Finding the biaxial strain in the (0001) plane that gives Cr3FeSi4 (R3) a chosen density

At which biaxial strain in the (0001) plane does the density of Cr3FeSi4 (R3) reach 5.39 g/cm³, within 0.01 g/cm³? PBE calculations in VASP answer this. Only 0, +1.2, +2.4 and +3.6 % are available as settings for the runs.

We start at 0 % and obtain 5.66 g/cm³. We know that stretching a crystal usually lowers its density. With the current value too high, this points to +2.4 %, which yields 5.48 g/cm³.

A straight line through the last two runs reaches the target at about +3.6 %. The nearest available setting, +3.6 %, gives 5.39 g/cm³. We accept this result, since it falls within the tolerance around the target 5.39 g/cm³. The search ends after three runs.